# Search for the pressure that gives In4Sb3As (P-4m2) the wanted lattice parameter c

For In4Sb3As (P-4m2), the pressure was sought at which the calculated lattice parameter c equals 12.57 Å within 0.01 Å. All runs used PET-OMAD-S in UPET 0.3.1. At 0, 1, 2 and 3 GPa, and at no other setting, runs could be performed.

At 0 GPa, the initial value is 12.84 Å. So far the result is too high, and pressure usually shortens the lattice parameters. The search therefore moves to 1 GPa, where the value is 12.74 Å. Next, 3 GPa is chosen as the available setting nearest to 2.7 GPa, where a straight line through the last two results meets the target. It gives 12.58 Å. That is close enough to 12.57 Å, and the search concludes after three runs.

In the table that follows, each run mentioned above appears in the order in which it was performed.

| pressure (GPa) | c (Å) |
|---|---|
| 0 | 12.84 |
| 1 | 12.74 |
| 3 | 12.58 |